At which strain along [11-20] under uniaxial stress does the volume per atom of Ga2PN (P3m1) come to 15.960 Å³? We accept results within 0.010 Å³. The calculations use PET-OMat-S in UPET. Only the following settings are possible for the runs: -1.5, -0.75, 0, +0.75 and +1.5 %.

The first run is at 0 %. It gives 16.089 Å³.

The value so far is too high. We know that stretching a crystal usually gives it more volume. So the next run used -1.5 %. It gave 15.954 Å³.

So the target of 15.960 Å³ is met within the tolerance. It took two runs.